Using VASP and r2SCAN, we look for the strain along [001] under uniaxial stress at which the calculated refractive index at 589 nm of WO3 (P4/ncc) equals 3.00, allowing a deviation of 0.01. Only -0.75, 0, +0.75 and +1.5 % are available as settings for the runs, and any answer must be chosen from among them.

A first run at 0 % gives a value of 3.02. The value lies above the target. Since one run does not show the direction, we try -0.75 % next, which gives 3.06. This step took us the wrong way. On the other side, at +1.5 %, the calculation gives 2.97. A straight line through the last two runs reaches the target at about +0.75 %. The nearest available setting is +0.75 %, and it gives 3.00. This lies within the tolerance of the target, so the search ends here.